## Finding the share of Y replaced by Lu that gives YN (rock salt) the wanted lattice parameter a

The task is to find out at which share of Y replaced by Lu the lattice parameter a of YN (rock salt) equals 4.901 Å, within 0.010 Å, using calculations with PET-MAD-S 1.6 in UPET. We can only run the calculations at the following settings: 0, 25, 50 and 100 %. Values in between are not available.

For a start, we try 50 %, which gives 4.818 Å.

Since the value is too low and we do not yet know which way to go, we add a run at 0 %, which gives 4.907 Å.

Good, that lies within the tolerance of the target value. The search ends here.

Interpolating between the runs, the value would be exactly 4.901 Å at about 3.4 %.